The question addressed here is which biaxial strain in the (0001) plane gives AlGa2InO6 (R3) a minimum direct gap of 2.72 eV, with a tolerance of 0.01 eV. The answer is obtained from PBE calculations in VASP. Calculations are available only at the following settings: -3, -2, -1 and 0 %.

The search begins at 0 %, where the result is 2.52 eV.

With the first run placed at the limit of the range and its value below the target, the choice of direction is fixed. The workflow proceeds to -1 %, for which the result is 2.63 eV.

A straight line through the last two runs reaches the target at about -1.8 %. The nearest available setting is -2 %, which gives 2.72 eV.

The run at -2 % gives 2.72 eV, which satisfies the target of 2.72 eV. The search is complete after three runs.